## Finding the thickness of a film with (11-20) faces at which SrCaO2 (P-6m2) reaches a target mean nearest-neighbour distance

For SrCaO2 (P-6m2), which thickness of a film with (11-20) faces brings the mean nearest-neighbour distance to 2.27 Å, within 0.01 Å? We calculate it with PBEsol, using VASP. Only 3.4, 5.1, 6.8 and 8.5 Å are possible settings for a run here.

We start at 5.1 Å and get 2.24 Å.
This is below the target, and one run is not enough to know which way to move. At 8.5 Å the result is 2.31 Å.
Since 5.1 Å and 8.5 Å bracket the target, the next run is at 6.8 Å, between them: 2.27 Å.
That lands within the tolerance around the target 2.27 Å, and we stop.